At which biaxial strain in its plane does the electron affinity of ZnCdCl4 (single layer) come to 3.92 eV, within 0.01 eV? I used PBE calculations in GPAW to find out. I can only run the calculation at the following settings: 0, +0.5, +1 and +2 %.

The first run, at 0 %, gives 3.84 eV.

The first run was at an extreme setting and gave a value that was too low. Only settings on one side of it remain, so I continued with +0.5 %, which gives 3.88 eV.

A straight line through the last two runs reaches the target at about +1.00 %. The nearest setting available is +1 %, which gives 3.93 eV.

The result meets the target of 3.92 eV within the tolerance, so the search ends after three runs.